For MgZnCd2O4 (Cm), the pressure is varied until the density comes to 5.91 g/cm³ within 0.09 g/cm³, with each run calculated by PBEsol in VASP 6.6.1. We can run the calculations at 0, 5, 10, 15 and 20 GPa, and at no other settings.

Starting at 0 GPa, the calculation gives 5.62 g/cm³. Our value at this stage is too low, and pressure raises the density. The next setting is therefore 10 GPa, with a result of 6.08 g/cm³.

A straight line through the last two runs reaches the target at about 6.3 GPa. The nearest available setting is 5 GPa, which gives 5.86 g/cm³. With this result inside the tolerance, no further runs are needed.